The goal is a volume per atom of 22.297 Å³, within 0.008 Å³, for CuAu2Sn3 (C2/m), and the setting we vary is the strain along [010] under uniaxial stress. All runs use PBE in SIESTA 5.4.2. Runs are only possible at the following settings: -2, -1, 0, +1 and +2 %.

The search begins at −1 %, where the value is 22.265 Å³. Our current value is too low. Physics points the way here: stretching a crystal usually gives it more volume. Following that, we moved to +1 % and obtained 22.333 Å³. The linear estimate from the last two runs is about −0.1 %. The closest setting we can use is 0 %, which yields 22.301 Å³. With that, the result sits within the tolerance of the target, and the search closes after three runs.